For InO (I4/mmm), the share of In replaced by Al giving a lattice parameter a of 3.64 Å within 0.02 Å is searched for, using r2SCAN as implemented in VASP 6.6.1. The settings considered here are restricted to 0, 25, 50, 75 and 100 %.

The first run, at 25 %, yields 3.79 Å. This value is too high, and a single run does not show in which direction to proceed, so a second run is made at 0 %. It gives 3.92 Å. A straight line through the last two runs reaches the target at about 54 %. The nearest available setting, 50 %, gives 3.63 Å. The result is therefore sufficiently close to the target of 3.64 Å, and no further runs were needed.